Here is our question. Which of 12 films with (110) faces has a surface energy of 0.68 J/m², within 0.05 J/m²? We calculate the surface energy for one candidate at a time, using PBEsol+D3 in SIESTA. The next table shows one known value per candidate. It is the mean nearest-neighbour distance, taken from earlier calculations.

| candidate | crystal structure | film | mean nearest-neighbour distance (Å) |
|---|---|---|---|
| ZnS(110) | zinc blende | 3.9 Å | 2.262 |
| In2Ge2O7(110) | C2/m | 16.0 Å | 1.847 |
| AlAs(110) | zinc blende | 22.3 Å | 2.454 |
| RbI(110) | CsCl type | 9.2 Å | 3.749 |
| Sn2IF3(110) | Cmcm | 12.2 Å | 2.383 |
| Zn2CdO3(110) | Cmc2_1 | 10.1 Å | 1.969 |
| ZnO(110) | zinc blende | 8.1 Å | 1.921 |
| K2Zn6O7(110) | P4_2/mnm | 7.7 Å | 2.003 |
| GaCuSe2(110) | I-42d | 7.9 Å | 2.379 |
| RbCl(110) | CsCl type | 8.2 Å | 3.336 |
| CdTe(110) | zinc blende | 13.8 Å | 2.770 |
| ZnF2(110) | rutile | 10.2 Å | 1.982 |

The mean nearest-neighbour distance is a good guide here. For films with (110) faces, earlier results show that a larger mean nearest-neighbour distance mostly means a lower surface energy. We choose candidates with this in mind.

Our first choice is ZnO(110). For it we obtain 1.60 J/m². The result is above what we want. We turn to RbCl(110), which has a larger mean nearest-neighbour distance of 3.336 Å. Its calculation gives 0.39 J/m². A straight line through the last two results puts the target at a mean nearest-neighbour distance of about 2.997 Å. Of the remaining candidates, CdTe(110) comes nearest (2.770 Å), and it gives 0.42 J/m². The result is below what we want. We turn to Sn2IF3(110), which has a smaller mean nearest-neighbour distance of 2.383 Å. Its calculation gives 0.35 J/m². With Sn2IF3(110), we got further from the target. The rule of thumb did not work here. Other things besides the mean nearest-neighbour distance matter. The search goes on. Since the value is too low, we look for a smaller mean nearest-neighbour distance. Zn2CdO3(110) has 1.969 Å, and its result is 1.43 J/m². By a straight line through the last two points, the target lies near 2.256 Å in mean nearest-neighbour distance. ZnS(110) (2.262 Å) is nearest and gives 0.71 J/m². This crystal fits. The search is over.